Screening crystals of four elements for a target Young's modulus

I search 11 crystals of four elements for a Young's modulus of 183 GPa, within 6 GPa. Each candidate gets its own SevenNet-l3i5 calculation in SevenNet. Here is the formation energy for each candidate, as known from earlier calculations.

```
candidate	structure	formation energy (eV/atom)
Zr2HfCN2	P3m1	-1.52
YCd4AsO4	P4/mmm	-1.26
NaLi2Rh3O6	C2/m	-1.17
Ca2MgTeO6	Fm-3m	-2.22
Ba2CaTa3O9	P-3m1	-2.83
Zn3CdHgSe5	Imm2	-0.58
CaSc2SnO6	R-3	-2.81
ZrHfGe2O8	Pm	-2.43
Li3VTe3S	R3m	-0.76
Zr2Hf3NO4	R3m	-2.14
SrCaCu2S4	P4/mmm	-1.03
```

Among crystals of four elements, a higher formation energy mostly goes with a lower Young's modulus, according to earlier results. That guides which candidate I try.

The first candidate is SrCaCu2S4, with a Young's modulus of 60 GPa. The result falls short, so a crystal with a lower formation energy comes next. For Ca2MgTeO6 (-2.22 eV/atom) I get 199 GPa. The linear estimate from the last two results points to a formation energy of about -2.08 eV/atom. Zr2Hf3NO4 is nearest among those left, with -2.14 eV/atom, and comes out at 143 GPa. The search stops here. Going by the results and the rule that guides the search, the crystal we want has a formation energy from -2.22 eV/atom to -2.14 eV/atom. No remaining candidate falls there, and the nearest value I find is 199 GPa, for Ca2MgTeO6.